Using UPET with PET-OMat-S+D3(BJ), we search for the strain along [001] under uniaxial stress that gives Zn5Te3Se2 (I-4m2) a density of 5.598 g/cm³, accepting any result within 0.004 g/cm³ of this value. The setup permits computations at -3, -1.5, 0, +1.5 and +3 %, and no further settings are included in the series.

A first calculation at +1.5 % gives a value of 5.535 g/cm³. As the current result is too low and stretching a crystal usually lowers its density, the search continues on the side this indicates, with 0 %. That run gives 5.556 g/cm³. Fitting a straight line to the last two results suggests a setting of about −3.0 %. The run at −3 %, which is closest to this estimate, gives 5.601 g/cm³. The result therefore agrees with the target of 5.598 g/cm³ within the tolerance, and no further runs are needed.